Screening crystals of space group P3m1 that contain arsenic by volume per atom

Among 12 crystals of space group P3m1 that contain arsenic, we search for a volume per atom of 25.3 Å³, with a tolerance of 0.3 Å³. The volume per atom is calculated for one candidate after another, with PBEsol+D3(BJ) in SIESTA 5.4.2.

The table below gives the known mean atomic mass of every candidate.

| candidate | mean atomic mass (u) |
|---|---|
| AlIn5As6 | 88 |
| AlInAs2 | 73 |
| Ga3As2P | 65 |
| ZnCdAsI | 95 |
| Cd2AsBr | 95 |
| AlIn2As3 | 80 |
| In6Sb5As | 114 |
| ZnHgAsI | 117 |
| GaInAs2 | 84 |
| Al2GaSb2As | 74 |
| Ga2AsP | 61 |
| AlGa2As3 | 65 |

Among crystals of space group P3m1 that contain arsenic, a higher mean atomic mass mostly goes with a larger volume per atom. This is known from earlier results. It guided my choice.

First we calculate Al2GaSb2As. It gives 26.5 Å³.

That value is too high. We move to a lower mean atomic mass and take Ga3As2P, whose mean atomic mass is 65 u. The result is 21.6 Å³.

A straight line through the last two results puts the target at a mean atomic mass of about 72 u. Of the crystals left, AlInAs2 comes closest, at 73 u. It gives 25.1 Å³.

This is within the tolerance of the target. So this is the crystal we were looking for.